Goal for ScAgO3 (P6_3cm): find the pressure that gives a mean nearest-neighbour distance of 2.055 Å, to within 0.001 Å. Runs are done in GPAW 26.7.0 at the PBE level. Runs can be done only at 0, 2, 4 and 8 GPa.

First run at 0 GPa: 2.061 Å. Current value too high. As pressure usually brings the atoms closer together, 2 GPa is the setting to try now. It gives 2.055 Å. Close enough to 2.055 Å. Stopped after two runs.